A scan over the strain along [0001] under uniaxial stress to reach a wanted transverse strain for SrLi4 (P6_3/mmc)

For SrLi4 (P6_3/mmc), we look for the strain along [0001] under uniaxial stress at which the transverse strain comes to -0.34 % within 0.07 %. All runs use PBE and are done in GPAW. Runs can be done at -2.4, -1.2, +1.2 and +2.4 %, but not at any setting in between or beyond.

The first run, at -2.4 %, gives 0.50 %. So far the value is too high. Since a crystal that is stretched in one direction usually shrinks across it, the next setting to try is -1.2 %, which gives 0.28 %.

A straight line through the last two runs reaches the target at about +2.2 %. The nearest available setting is +2.4 %, which gives -0.83 %. A linear estimate from the last two runs points to about +0.8 %. We use +1.2 %, the nearest setting we can run, and obtain -0.38 %. This result is close enough, so no further runs are needed.